For In4Sb3P (Pmm2), we search for the share of Sb replaced by As that yields a volume per atom of 32.077 Å³, allowing a deviation of 0.200 Å³. Each trial is a calculation with PBEsol in VASP 6.6.1. For this question we are restricted to runs at 0, 33.3, 66.7 and 100 %.

At 33.3 %, the initial run gives a value of 30.505 Å³. The result is too low, but a single run leaves the direction open. A second calculation at 0 % gives 32.129 Å³. The result is close enough to the target value of 32.077 Å³ to fall within the tolerance, and the search is complete after two runs. By interpolating between the results, we estimate that 32.077 Å³ exactly would correspond to about 1.1 %.